9 point defects in crystals that contain nitrogen are candidates. Target substitution energy: 4.43 eV, within 0.10 eV. Each is calculated in turn with PBE in VASP.

Earlier calculations give the change in volume per atom of each candidate:

| candidate | crystal structure | defect | change in volume (%) |
|---|---|---|---|
| SrMg2N2 | P-3m1 | C-doped, cell of 30 atoms | 1.4 |
| Sc3GaN4 | R-3m | Hg-doped, cell of 32 atoms | 2.8 |
| InAlN2 | Cm | Pb-doped, cell of 36 atoms | 3.7 |
| ScAlInN3 | P-3m1 | C-doped, cell of 48 atoms | 0.4 |
| Ti2AlN | P6_3/mmc | Pb-doped, cell of 32 atoms | 1.6 |
| Al2PN | P3m1 | Zn-doped, cell of 36 atoms | 0.1 |
| YInN2 | P4/mmm | Mg-doped, cell of 32 atoms | -0.7 |
| Al3GaInN5 | R3m | Hg-doped, cell of 40 atoms | 0.1 |
| MgSiN2 | Pna2_1 | Zn-doped, cell of 32 atoms | -0.3 |

Among point defects in crystals that contain nitrogen, a larger change in volume per atom has mostly gone with a higher substitution energy in earlier results. The choice follows this.

Zn-doped MgSiN2 first: 1.58 eV.

The value lies below the target, and a candidate with a larger change in volume per atom is taken: Pb-doped Ti2AlN (1.6 %), which gives 1.11 eV.

Pb-doped Ti2AlN moved away from the target, against the rule of thumb, so change in volume per atom is not all that counts. The search continues. Because the result is too low, Pb-doped InAlN2 is calculated next. Its change in volume per atom of 3.7 % is larger, and it yields 5.11 eV.

The last two results, joined by a straight line, reach the target at a change in volume per atom of approximately 3.3 %. The next candidate is therefore Hg-doped Sc3GaN4 (2.8 %), giving 4.49 eV.

This crystal meets the target of 4.43 eV within tolerance. Search ends.